We search among 10 point defects in crystals that contain gallium for one with a change in volume per atom of -2.0 %. A difference of 0.1 % is allowed. Each candidate is calculated in turn with PBEsol in GPAW 26.7.0. We already have the distance to the site's neighbours for all candidates from earlier calculations. They are listed below.

```
candidate,crystal structure,defect,mean distance to neighbours (Å)
GaCuI4,I-4,"Zn-doped, cell of 30 atoms",2.6158
Ga3AlAs4,Amm2,25% Ge,2.5102
GaInAs2,P3m1,"Ge-doped, cell of 36 atoms",2.5408
Ga3Ir,P4_2/mnm,25% Mn,2.4017
Li8AlGa3Rh4,P-43m,"Hg-doped, cell of 32 atoms",2.6830
Li2GaAu,F-43m,"Cd-doped, cell of 32 atoms",2.7301
Ga2HgTe4,I-4,"Zn-doped, cell of 35 atoms",2.6164
Ga5Pd,I4/mcm,"In-doped, cell of 24 atoms",2.8269
LiGaSe2,I-42d,"Zn-doped, cell of 32 atoms",2.4665
LiGaTe2,I-42d,"Cd-doped, cell of 40 atoms",2.7803
```

Earlier results hold a useful hint for point defects in crystals that contain gallium. Those with a larger distance to the site's neighbours tend to have a larger change in volume per atom. So the distance to the site's neighbours guides the search.

We begin with Ga3AlAs4 with 25% Ge and obtain 0.9 %.

This lies above the target. So we move to a smaller distance to the site's neighbours. Ga3Ir with 25% Mn has 2.4017 Å and gives -2.1 %.

The result is close enough to -2.0 %, and the search stops here.